I want the pressure at which NbW5 (Cmmm) has a lattice parameter a of 3.1692 Å, to within 0.0030 Å. The runs are PET-MAD-S 1.6 calculations in UPET. Runs are possible at 0, 3, 6 and 12 GPa only, so I have to work with those points.

First run at 6 GPa: 3.1558 Å.

Pressure usually shortens the lattice parameters. With the current value too low, that points me to 0 GPa, and the run there gives 3.1836 Å.

Taking the last two points as a straight line puts the target at roughly 3.1 GPa, so I go to 3 GPa, the nearest setting. It gives 3.1693 Å.

That is inside the tolerance, and I need no further runs.